## Matching a wanted Young's modulus within crystals that contain oxygen

The task is to find, among 12 crystals that contain oxygen, a crystal with a Young's modulus of 227 GPa to within 8 GPa. Each candidate is calculated in turn with MACE-MPA-0 in MACE.

The candidates and their volumes per atom, known from earlier calculations, are listed below.

| candidate | structure | volume per atom (Å³) |
|---|---|---|
| Ca2GaAuO4 | P4/mmm | 13.53 |
| Ca2GaOsO6 | Fm-3m | 11.95 |
| ZrHfTiSiO8 | Imm2 | 11.13 |
| Sr2MnInO5F | Pmmm | 13.53 |
| La4Hf3TiO14 | R-3m | 14.01 |
| Sc2O3 | R-3c | 11.95 |
| SrLi2MgAsPO8 | P3 | 11.60 |
| NaScTa2O6 | Fm-3m | 12.64 |
| IrRuO4 | I4_1md | 11.02 |
| Zn3Sb2O8 | C2/c | 15.44 |
| HfSiSn2O8 | P-1 | 10.42 |
| HfSiGe2O8 | Cmmm | 9.92 |

For crystals that contain oxygen, earlier results indicate that the Young's modulus is mostly lower where the volume per atom is larger, and the search made use of this.

Starting with Ca2GaAuO4, the calculated Young's modulus is 90 GPa.

With the result too low, the search moves to IrRuO4, whose volume per atom of 11.02 Å³ is smaller, and obtains 222 GPa.

That places it within the tolerance, and the search concludes after two runs.